The mean nearest-neighbour distance of CrPtS4 (P2/m) is to be brought to 2.427 Å, within 0.001 Å, by choosing the biaxial strain in the (100) plane. Calculations use rVV10 in the unnamed plane-wave code. Only the settings 0, +1, +2 and +3 % are available for calculation.

The first run, at +2 %, gives 2.417 Å. The last result was too low. The relevant physical fact is that stretching a crystal usually moves its atoms apart. Accordingly, +3 % was chosen next. This run gave 2.427 Å. This result matches the target of 2.427 Å within the tolerance. The search ends here, after two runs.